## Finding the strain along [100] under uniaxial stress that gives Li6Hf2O7 (C2/c) a set density

Using VASP 6.6.1 with PBE, we change the strain along [100] under uniaxial stress for Li6Hf2O7 (C2/c) until its density lies within 0.01 g/cm³ of 5.35 g/cm³. Only -2.4, -1.2, 0, +1.2 and +2.4 % are available as settings for the runs.

Starting point: −2.4 %, giving 5.50 g/cm³. So far the result is too high, and stretching a crystal usually lowers its density. The search therefore moves to 0 % and obtains 5.43 g/cm³. A straight line through the last two runs reaches the target near +2.7 %. The nearest available setting is +2.4 %, which gives 5.36 g/cm³. Done: +2.4 % gives 5.36 g/cm³, within the tolerance.